The aim is to find the biaxial strain in the (001) plane at which Sc3AlGaN5 (I4mm) reaches a volume per atom of 10.78 Å³, to within 0.02 Å³. We use r2SCAN calculations, run in VASP. We can only run the calculation at -1.5, -0.75, 0, +0.75 and +1.5 %.

We start at 0 %, which gives 10.57 Å³.
So far the result is too low. We know that stretching a crystal usually gives it more volume, and that points the search toward +1.5 %. The run with +1.5 % gave 10.78 Å³.
That is within the tolerance, so the search stops here.